Thickness of a film with (11-20) faces and the mean nearest-neighbour distance of NbN (WC type)

The runs below seek the thickness of a film with (11-20) faces at which NbN (WC type) has a mean nearest-neighbour distance of 2.1039 Å, within 0.0020 Å. All of them were carried out with PBEsol in CP2K 2026.2. The settings available for runs are 4.4, 5.9, 7.3 and 8.8 Å, and each run uses exactly one of them.

At 5.9 Å, the starting point, the calculation yields 2.1088 Å.

Being too high, this first value calls for a second run to find the direction. At 4.4 Å the result is 2.1046 Å.

The result falls within the tolerance around the target 2.1039 Å, which ended the search after two runs.